A search for density of states near the Fermi level among films with (110) faces that contain tungsten

Target: a density of states near the Fermi level of 0.912 states/eV per atom, within 0.030 states/eV per atom. Candidates: 11 films with (110) faces that contain tungsten. Method: PBEsol in the unnamed plane-wave code, one calculation per candidate.

The table below shows each candidate's mean nearest-neighbour distance, as found in earlier calculations.

```
candidate        crystal structure                     film  mean nearest-neighbour distance (Å)
Ti5Ru4W(110)                P4/mmm                    8.6 Å                                2.576
Ta10CoRuW8(110)                  –   9 Å, Co at the surface                                2.670
NiW(110)                    P4/mmm                    7.5 Å                                2.519
Ta5RuW4(110)                P4/mmm                    4.5 Å                                2.608
W6Mo(110)                     C2/m                    8.7 Å                                2.614
W3SeO5(110)                      –  10 Å, Se at the surface                                2.024
Al4CuW(110)                   Cmme                    9.0 Å                                2.511
TiWSi2Ge2(110)                F222                    8.2 Å                                2.525
TaWMo2(110)                Heusler                    6.7 Å                                2.682
Ta4WMo5(110)                P4/mmm                    4.5 Å                                2.607
WMoN2(110)                    Pmm2                    7.0 Å                                2.076
```

Earlier results for films with (110) faces that contain tungsten show that those with a larger mean nearest-neighbour distance mostly have a higher density of states near the Fermi level, which helps guide the choice.

For the first candidate, Ta5RuW4(110), the calculated density of states near the Fermi level is 1.302 states/eV per atom.

Above target. Next is Al4CuW(110), chosen for its smaller mean nearest-neighbour distance (2.511 Å), and it gives 0.500 states/eV per atom.

Joining the last two results with a straight line suggests a mean nearest-neighbour distance near 2.561 Å. Among those left, Ti5Ru4W(110) is nearest with 2.576 Å. It comes out at 0.922 states/eV per atom.

That is a match, which ends the search after three runs.